Using SevenNet-0+D3(BJ) in SevenNet, we calculate the Young's modulus of 11 crystals that contain oxygen one at a time until one reaches 59 GPa, within 8 GPa. Earlier calculations provide the formation energy for all of the candidates, summarised in the table that follows.

```
candidate         formation energy (eV/atom)
HfGeO4 (Pc)                           -2.679
TiO2 (rutile)                         -3.093
Cs2CdS2O6 (R-3m)                      -1.650
SrTeO3 (P2_1/m)                       -2.056
Hg3PBrO4 (P2_13)                      -1.190
YIn2Cu3O6 (C2/m)                      -1.564
LuIn3O6 (R3)                          -2.196
Sc2AsPO8 (I-4m2)                      -2.671
ZrTi3S4O4 (Cm)                        -2.151
YNbO4 (P2/c)                          -3.173
ZnBe2Cd3O6 (P1)                       -1.595
```

The choice of candidates is guided by earlier results for crystals that contain oxygen, in which a higher formation energy usually came with a lower Young's modulus.

Starting with HfGeO4, we obtain a Young's modulus of 217 GPa. As the value is too high, the next candidate should have a higher formation energy. For YIn2Cu3O6, with -1.564 eV/atom, the calculation gives 60 GPa. The search thus ends with this crystal, which matches the target of 59 GPa within the tolerance. In total it took two runs.